## Search among films that contain aluminium for a target band gap

Among 10 films that contain aluminium, the search looks for a band gap of 2.379 eV, allowing 0.060 eV. Each candidate is calculated separately with LDA in Quantum ESPRESSO 7.5.

Each candidate has a mean nearest-neighbour distance from earlier calculations. These are listed below.

| candidate | crystal structure | film | mean nearest-neighbour distance (Å) |
|---|---|---|---|
| MgAl2Ru3(110) | – | 12 Å, Mg at the surface | 2.54 |
| Sc2AlN3(001) | Cmcm | 8.7 Å | 2.06 |
| YSc2AlN4(11-20) | R3m | 7.9 Å | 2.06 |
| YScAl2N4(110) | – | 8 Å, Y at the surface | 2.04 |
| ScAlN2(11-20) | R3m | 4.8 Å | 1.88 |
| Al2Ga5In3N10(11-20) | – | 8 Å, Al at the surface | 1.90 |
| Sc2AlIn3N6(010) | C2/m | 9.5 Å | 2.09 |
| LaAlGe(110) | I4_1md | 6.0 Å | 2.64 |
| AlGaO3(11-20) | R3c | 9.7 Å | 1.84 |
| AlCoW(0001) | P3_112 | 4.3 Å | 2.43 |

For films that contain aluminium, earlier results link a larger mean nearest-neighbour distance to a smaller band gap in most cases. Candidates are chosen with this in mind. The calculation for MgAl2Ru3(110) comes first and yields 0.000 eV. Since the value is below the target, the search moves to a smaller mean nearest-neighbour distance. ScAlN2(11-20), at 1.88 Å, yields 1.434 eV. Too low. A crystal with a smaller mean nearest-neighbour distance is chosen, AlGaO3(11-20) (1.84 Å), and gives 2.377 eV. With this result inside the tolerance, the crystal is identified and the search is complete after three runs.